Tuning the minimum direct gap of Zr3HfO8 (C2/m) through the strain along [010] under uniaxial stress

To find the strain along [010] under uniaxial stress at which Zr3HfO8 (C2/m) attains a minimum direct gap of 3.61 eV, within 0.01 eV, we performed a series of PBEsol calculations with VASP 6.6.1. Since runs are possible only at -4.5, -3, -1.5 and 0 %, the answer is restricted to these values.

At -3 %, the initial run gives 3.55 eV.
With the value below the target and only one run available, we probed the dependence with a calculation at 0 %, which gives 3.63 eV.
The results at -3 % and 0 % enclose the target, and a run at -1.5 %, between these two, gives 3.61 eV.
The result is thus within the tolerance, and the search concluded after three runs in total.

The table below lists all of the runs described above in the order in which they were performed.

| strain (%) | minimum direct gap (eV) |
|---|---|
| -3 | 3.55 |
| 0 | 3.63 |
| -1.5 | 3.61 |